Among 14 crystals that contain arsenic, one is wanted with a Debye temperature of 301 K, give or take 8 K. The Debye temperature comes from PET-OMat-S calculations in UPET 0.3.1, run for one candidate at a time. The table below lists the mean nearest-neighbour distance of each candidate, taken from earlier calculations.

```
candidate      structure  mean nearest-neighbour distance (Å)
AlGa2In3As3P3       P31m                               2.5051
Al2InAs2P          I-4m2                               2.4802
AlGaSbAs              Pm                               2.5413
Al2SbAs             Pmm2                               2.5481
Ga5InAs3P3          P31m                               2.4399
Al4SbAsP2            R3m                               2.4375
CsCu4As3          P4/mmm                               2.5849
AlIn4Sb4As          Imm2                               2.7736
Na4Zn3HgAs4        I-42m                               2.7703
AlGa2As3              R3                               2.4843
MgAs2O6             C2/m                               1.7473
Al5InAs4P2          Pmm2                               2.4580
ZnSiAsP               Cc                               2.3290
AlGa2As2P          I-4m2                               2.4409
```

As a guide, earlier results show that crystals that contain arsenic with a larger mean nearest-neighbour distance mostly have a lower Debye temperature.

First up is Al2InAs2P, with a result of 339 K. That is above the target. Next comes CsCu4As3, with a larger mean nearest-neighbour distance of 2.5849 Å, and it gives 205 K. A straight line through the last two results puts the target at a mean nearest-neighbour distance of about 2.5099 Å. Of the candidates left, AlGa2In3As3P3 comes nearest, at 2.5051 Å, and gives 299 K. This meets the target: AlGa2In3As3P3, with 299 K, found after three runs.